This search looks for the pressure that gives Ti (P6/mmm) a Fermi velocity of 2.388 ×10⁵ m/s, within 0.009 ×10⁵ m/s. All runs use PBEsol in VASP 6.6.1. Runs can only be done at the following settings: 0, 2, 4 and 8 GPa.

Starting at 0 GPa, we get 2.334 ×10⁵ m/s. The first run already used the setting at one end of the range, and the result came out too low. That leaves only the settings on one side, so the next run uses 4 GPa, which gives 2.430 ×10⁵ m/s.

A linear estimate from the last two runs gives about 2.2 GPa. The nearest setting we can use is 2 GPa, and it gives 2.382 ×10⁵ m/s. This is close enough to the target of 2.388 ×10⁵ m/s, which ends the search after three runs.